At what strain along [001] under uniaxial stress does the mean nearest-neighbour distance of Ti4Si7Ge (C2) come to 2.479 Å, within 0.005 Å? Calculations with PET-OMAD-S in UPET provide the answer. Only a fixed set of settings could be run, namely -3, -1.5, 0, +1.5 and +3 %.

At 0 %, the first calculation yielded 2.523 Å. The last result was too high, and because stretching a crystal usually moves its atoms apart, the following run used -3 %. It returned 2.478 Å. With this value inside the tolerance, I ended the search, having made two runs. Interpolating between the runs, exactly 2.479 Å would be reached at about -2.93 %.